Calculations with WC in ABINIT are run on 10 crystals that contain barium in turn. The aim is a band gap of 1.68 eV. The tolerance is 0.20 eV. The calculations start from structures that had already been relaxed with r2SCAN.

The search uses the known mean atomic mass of each candidate, given below.

\begin{tabular}{lrr}
\hline
candidate & structure & mean atomic mass (u) \\
\hline
BaSO4 & Cmcm & 38.90 \\
BaSrZr2O6 & P4/mmm & 50.34 \\
BaPbO3 & cubic perovskite & 78.51 \\
BaTiO3 & R3m & 46.64 \\
BaAlBO3F2 & P-62c & 32.64 \\
BaSrNb2O6 & P4/mmm & 50.68 \\
BaTiS3 & cubic perovskite & 56.28 \\
Ba3MgO & Pm-3m & 90.46 \\
Ba2MgWO6 & Fm-3m & 57.88 \\
BaTiSe3 & cubic perovskite & 84.42 \\
\hline
\end{tabular}

In earlier results for crystals that contain barium, the mean atomic mass and the band gap mostly move in opposite directions. Candidates with a higher mean atomic mass are therefore expected to have a smaller band gap. This guides the choice. BaTiSe3 is calculated first. It gives 0.00 eV. The target is higher than this result. The next choice is BaPbO3, whose mean atomic mass is lower, at 78.51 u. It gives 0.00 eV. Since the value is too low, the next crystal needs a lower mean atomic mass. Ba2MgWO6 has a mean atomic mass of 57.88 u. Its calculated value is 2.84 eV. No crystal meeting the target of 1.68 eV was found. The search rule and the computed results narrow the mean atomic mass to the range from 57.88 u to 78.51 u. None of the candidates not yet computed lies within that range. The closest computed value was 2.84 eV, for Ba2MgWO6.